To find the pressure giving GeSb2Te4 (I-4m2) a volume per atom of 30.14 Å³ (tolerance 0.06 Å³), a series of PBEsol calculations was run in VASP. Calculations are available only at the following settings: 0, 0.5, 1 and 2 GPa.

A first calculation at 0 GPa yields 30.71 Å³. Pressure lowers the volume per atom, and the value so far is too high. The next run accordingly uses 1 GPa and yields 30.10 Å³.

This meets the target of 30.14 Å³ within the tolerance, and the search stops here. Interpolated between the calculated settings, the point at which the value equals 30.14 Å³ lies at about 0.934 GPa.